For CuAg2Sn (P3m1), the pressure giving a density of 9.59 g/cm³ within 0.04 g/cm³ is located by calculations with MACE-MPA-0 in MACE 0.3.16. Runs can be performed at 0, 2, 4, 6 and 8 GPa, and at no other setting.

Run 1 is made at 0 GPa and gives 8.74 g/cm³. It is known that pressure raises the density. As the value was too low, the search moved to 2 GPa, and the result was 8.98 g/cm³. Linear estimation from the last two runs places the target near 7.1 GPa. The closest available setting, 8 GPa, gives 9.58 g/cm³. This is within the tolerance, and the search was stopped after three runs.